It is asked at which pressure the lattice parameter c of Ca2ZnN2 (I4/mmm) reaches 12.59 Å, within 0.02 Å. The question is answered by calculations with PBE in VASP. The settings open to calculation are restricted to 0, 4, 8 and 16 GPa.

A first calculation is made at 16 GPa, giving 12.15 Å. The value obtained so far is too low. Since pressure usually shortens the lattice parameters, the next run is made at 8 GPa, which gives 12.36 Å. From a straight line through the two most recent results, the target is expected at about -0.8 GPa. At 0 GPa, the closest setting available, 12.60 Å is obtained. Since this falls within the tolerance, the search is complete, three runs having been made.